Choice of biaxial strain in the (11-20) plane for a required strain normal to the plane in Mg3ZnO4 (P3m1)

We need the biaxial strain in the (11-20) plane that brings the strain normal to the plane of Mg3ZnO4 (P3m1) to 1.76 %, within 0.40 %. Runs are made with rigid-ion Morse in LAMMPS. Runs are possible at -3, -1.5, +1.5 and +3 % only.

We begin at −3 % and get 4.14 %. It is known that a crystal that is stretched in a plane usually gets thinner across it. The value is too high, so +1.5 % is the next setting. It gives −1.77 %. A straight line through the last two runs reaches the target at about −1.2 %. The nearest available setting is −1.5 %. It gives 1.98 %. This falls within the tolerance, and the search is done.